Out of 15 films with (010) faces, we want the one with an ionisation energy of 5.136 eV within 0.100 eV. The ionisation energy comes from PBE calculations in Quantum ESPRESSO, done candidate by candidate. Before starting, it helps to have the mean nearest-neighbour distance of each candidate at hand. These values come from earlier calculations:

```json
[
  {"candidate": "GePbO4(010)", "crystal structure": "–", "film": "10 Å, O at the surface", "mean nearest-neighbour distance (Å)": 1.982},
  {"candidate": "Zn5Te2SeS2(010)", "crystal structure": "Imm2", "film": "6.2 Å", "mean nearest-neighbour distance (Å)": 2.438},
  {"candidate": "MgSiN2(010)", "crystal structure": "Pna2_1", "film": "16.2 Å", "mean nearest-neighbour distance (Å)": 1.815},
  {"candidate": "Y2O3(010)", "crystal structure": "Pbcn", "film": "11.6 Å", "mean nearest-neighbour distance (Å)": 2.211},
  {"candidate": "Cd4Te3Se(010)", "crystal structure": "Cm", "film": "4.6 Å", "mean nearest-neighbour distance (Å)": 2.702},
  {"candidate": "GaInAsP(010)", "crystal structure": "Cm", "film": "8.3 Å", "mean nearest-neighbour distance (Å)": 2.446},
  {"candidate": "Cd5Te3Se2(010)", "crystal structure": "Cm", "film": "4.6 Å", "mean nearest-neighbour distance (Å)": 2.671},
  {"candidate": "SnPb2S3(010)", "crystal structure": "P2_1/m", "film": "8.4 Å", "mean nearest-neighbour distance (Å)": 2.700},
  {"candidate": "YNbO4(010)", "crystal structure": "Imm2", "film": "6.6 Å", "mean nearest-neighbour distance (Å)": 1.941},
  {"candidate": "BiSb(010)", "crystal structure": "P2_1/m", "film": "6.7 Å", "mean nearest-neighbour distance (Å)": 2.885},
  {"candidate": "Ti2N2O(010)", "crystal structure": "Cc", "film": "10.3 Å", "mean nearest-neighbour distance (Å)": 1.885},
  {"candidate": "ZnWO4(010)", "crystal structure": "P2/c", "film": "11.6 Å", "mean nearest-neighbour distance (Å)": 1.877},
  {"candidate": "Bi4PClO4(010)", "crystal structure": "C2/m", "film": "3.9 Å", "mean nearest-neighbour distance (Å)": 2.248},
  {"candidate": "GeSnO4(010)", "crystal structure": "P2_1/c", "film": "4.7 Å", "mean nearest-neighbour distance (Å)": 1.887},
  {"candidate": "MgZn3O4(010)", "crystal structure": "Amm2", "film": "7.9 Å", "mean nearest-neighbour distance (Å)": 1.904}
]
```

To pick candidates we lean on earlier results for films with (010) faces: those with a larger mean nearest-neighbour distance mostly have a lower ionisation energy. For SnPb2S3(010), the first candidate, the ionisation energy is 4.623 eV. Below target, so we go to GaInAsP(010), whose mean nearest-neighbour distance is smaller at 2.446 Å. Result: 5.075 eV. This is close enough to the target of 5.136 eV, and the search ends with this crystal after two runs.